There are 12 crystals that contain platinum. We need one with a longitudinal speed of sound of 4.34 km/s within 0.05 km/s. Each candidate is run separately with PBEsol in the unnamed plane-wave code. The table lists the volume per atom for each candidate, from earlier calculations.

```
candidate       structure  volume per atom (Å³)
Ta4NiPt              I422                16.283
Cs2PtH3F3            Fmm2                18.839
Pt5Mo               P-62m                15.005
ThPtSn       half-Heusler                25.480
TiAl2Pt           Heusler                14.754
ZrPt8              I4/mmm                15.433
NbPt3            P6_3/mmc                15.391
NbPtRu2            P4/mmm                14.528
Ti4PdPt3Ge4         P-43m                17.212
Al2CuPt              P3m1                14.359
Ta8Pt              I4/mmm                17.275
LiPt8              I4/mmm                14.576
```

In earlier results for crystals that contain platinum, volume per atom and longitudinal speed of sound mostly move in opposite directions. A larger volume per atom points to a lower longitudinal speed of sound. The next candidate is picked on that basis.

We start with NbPt3. Result: 4.83 km/s. Above target. Next candidate: Ti4PdPt3Ge4, whose volume per atom is larger at 17.212 Å³. Result: 5.09 km/s. The result for Ti4PdPt3Ge4 moved away from the target, against the rule of thumb. The volume per atom does not decide alone. The search continues. To bring the value down, a crystal with a larger volume per atom is taken: Cs2PtH3F3, at 18.839 Å³. Its result is 2.28 km/s. By a straight line through the last two results, the target lies near 17.646 Å³ in volume per atom. Ta8Pt is closest at 17.275 Å³. It gives 4.35 km/s. This is the crystal that was looked for. The search ends after four runs.